Which of these 14 crystals of space group Cmm2 has a mean nearest-neighbour distance of 2.0895 Å, within 0.0300 Å? We calculate the mean nearest-neighbour distance with r2SCAN in VASP, one candidate at a time. The mean atomic mass of all candidates is known beforehand and is given in the table.

```
candidate	mean atomic mass (u)
Hf2TiNbS8	62.85
Si5C3	22.06
Ti2VWO8	38.21
Hf2WMoSi8	71.79
TaNbW2S8	74.83
TiTaNbMo3	101.60
Ba3ZrTi2O9	49.53
Hf2TiNbO8	52.15
Si3Ge2PbC2	57.59
Hf2TiNbSe8	94.13
TaNbWMo3	124.26
Si5Sn2C	48.73
Mg3Zn2BeCd2S8	43.37
Nb2WMoSi8	57.52
```

For crystals of space group Cmm2, earlier results give a useful rule: the mean atomic mass and the mean nearest-neighbour distance mostly rise together, so a higher mean atomic mass points to a larger mean nearest-neighbour distance. We let this guide the search. We begin with TaNbW2S8, which gives 2.3717 Å. Since we are above the target, we move to a lower mean atomic mass. The candidate is Ba3ZrTi2O9 (49.53 u), and it gives 2.1174 Å. This crystal meets the target of 2.0895 Å within the tolerance, so it is the one we were looking for. The search took two runs.